Using LAMMPS 22 Jul 2025 and MEAM, we search for the share of Pt replaced by Ni at which Pt (fcc) reaches a Young's modulus of 217 GPa within 4 GPa. Calculations are available only at the following settings: 0, 25, 50, 75 and 100 %.

Starting at 0 %, the calculation yields 185 GPa. Here the first result is too low, and it came from an extreme setting. That leaves settings on one side only. Taking 25 % next, we obtain 207 GPa.

The last step helped but did not go far enough. At 50 % the result is 226 GPa. Since 25 % and 50 % are neighbours and their results straddle 217 GPa without either falling within the tolerance, no available setting fits. The best we can do is 50 %, at 226 GPa. Drawing a straight line between the two results, the target is reached at about 38 %.